## Finding the biaxial strain in the (001) plane that gives HfGeO4 (Cmmm) the static permittivity we want

Which biaxial strain in the (001) plane gives HfGeO4 (Cmmm) a static permittivity of 20.96, to within 0.10? We find out by calculating with LDA in VASP. We can only run calculations at -1, 0, +1 and +2 %, so those are the settings we have to work with.

Our first try is at 0 %, and it comes out at 19.34.
That lands below the target. To see which way to go, we run a second time at +2 % and get 21.02.
That is within the tolerance, so we stop here after two runs.